**The substitution energy as a selection criterion for nitrogen-doped crystals**

Target: a substitution energy of 4.495 eV, within 0.200 eV, among 10 nitrogen-doped crystals. Method: SevenNet-l3i5 in SevenNet, one candidate per run. The following values of change in volume per atom come from earlier calculations on the candidates.

```
candidate  crystal structure                     defect  change in volume (%)
BaSrTi2O6               Amm2  N-doped, cell of 30 atoms                  −0.2
Sr2PdO3                 Immm  N-doped, cell of 30 atoms                   0.6
CaPd3O4                Pm-3n  N-doped, cell of 32 atoms                  −0.4
CuO                 P4_2/mmc  N-doped, cell of 32 atoms                  −0.3
ThB2C                   R-3m  N-doped, cell of 24 atoms                  −0.9
ZrHf3O8                 P2/m  N-doped, cell of 24 atoms                   0.7
TiC                rock salt  N-doped, cell of 32 atoms                  −0.4
Si                   diamond  N-doped, cell of 54 atoms                  −1.7
MgZn3O4                 P3m1  N-doped, cell of 32 atoms                   0.2
ScAlO3                   R32  N-doped, cell of 40 atoms                   0.5
```

Among nitrogen-doped crystals, a larger change in volume per atom has mostly gone together with a higher substitution energy in earlier results. The search uses this as a guide. The first candidate is N-doped TiC, with a substitution energy of −2.076 eV. The value is too low. We move to a larger change in volume per atom and take N-doped ZrHf3O8 (0.7 %), which gives 5.351 eV. Joining the last two results by a straight line gives a change in volume per atom of roughly 0.6 % for the target. The nearest candidate left is N-doped Sr2PdO3 (0.6 %), and it gives 4.298 eV. This value satisfies the tolerance, and the search among the crystals stops with this one.